Task: tune the pressure until LiF (rock salt) has a linear thermal expansion coefficient at 300 K of 23 ×10⁻⁶/K, within 1 ×10⁻⁶/K. All runs are PBEsol in VASP. The available settings are limited to 0, 5, 10, 15 and 20 GPa, and the answer must be sought among these.

At 0 GPa the first run comes out at 31 ×10⁻⁶/K. Since the first run already used an extreme setting and its value was too high, the search can only move one way. 10 GPa is next and gives 18 ×10⁻⁶/K. From a straight line through the two latest results, the target should be near 6.2 GPa. At 5 GPa, the closest option, the result is 23 ×10⁻⁶/K. That is within the tolerance, so the search stops here after three runs.

Below is the full list of runs described above, kept in run order.

```
pressure (GPa)  linear thermal expansion at 300 K (×10⁻⁶/K)
0                                                        31
10                                                       18
5                                                        23
```